The question here is at which pressure the lattice parameter b of ZrHf2TiN4 (Cmmm) reaches 8.8425 Å, within 0.0040 Å. I answered it with PBEsol calculations in VASP 6.6.1. Keep in mind that we can run it at 0, 2, 4 and 8 GPa, and at no other setting.

At 0 GPa, the first calculation gave 8.8842 Å. Up to now the value is too high. It is known that pressure usually shortens the lattice parameters. Following that, the search moves on to 2 GPa, where the result is 8.8636 Å.

A linear estimate from the last two runs gives about 4.0 GPa. The next run was therefore at 4 GPa, the nearest available setting, with a result of 8.8436 Å. That meets the target within the tolerance, so there was no need to go further. In all, the search used three runs.

For reference, this is the full list of runs, in the same order as they were carried out.

| pressure (GPa) | b (Å) |
|---|---|
| 0 | 8.8842 |
| 2 | 8.8636 |
| 4 | 8.8436 |